Search over pressure for a target mean nearest-neighbour distance in Al5AgS8 (F-43m)

Calculations with PBE in VASP were used to establish at which pressure the mean nearest-neighbour distance of Al5AgS8 (F-43m) comes to 2.2813 Å, with a tolerance of 0.0040 Å. No settings other than 0, 3, 6, 9 and 12 GPa are accessible in the calculations.

The first run, at 0 GPa, gave 2.3588 Å.

As the result is too high and pressure usually brings the atoms closer together, the search was moved accordingly. With 6 GPa, 2.3162 Å was obtained.

A straight line through the last two runs reaches the target at about 10.9 GPa. The nearest available setting, 12 GPa, gave 2.2822 Å.

The required value of 2.2813 Å is reproduced within the tolerance. No further settings were tried.